We ask at which pressure the volume per atom of LaLuMgO4 (I4mm) reaches 11.935 Å³, within 0.040 Å³, and answer this with PBEsol calculations in VASP. Runs are available at 0, 3, 6, 9 and 12 GPa and at no other settings.

A first run at 12 GPa returns 11.586 Å³. The value so far is too low. Since pressure lowers the volume per atom, the next run moved to 6 GPa, which gave 11.955 Å³. That result lies within the tolerance, and no further runs were needed. The search took two runs in total. If we interpolate between the calculated points, a value of exactly 11.935 Å³ corresponds to about 6.33 GPa.